**Finding the pressure at which PdPtSiGe (Pm) has the wanted mean nearest-neighbour distance**

The question for PdPtSiGe (Pm) is at which pressure its mean nearest-neighbour distance reaches 2.446 Å, within 0.001 Å. We answer it with PBEsol calculations in the unnamed code. The calculations can be done at 0, 2.5, 5 and 10 GPa and at no other settings.

The first run, at 0 GPa, gives 2.458 Å.

Our current value was too high. Physics helps here: pressure usually brings the atoms closer together. That fixes the side of the next setting, 5 GPa, and the run there gave 2.446 Å.

That result falls inside the tolerance, and the search ends after two runs.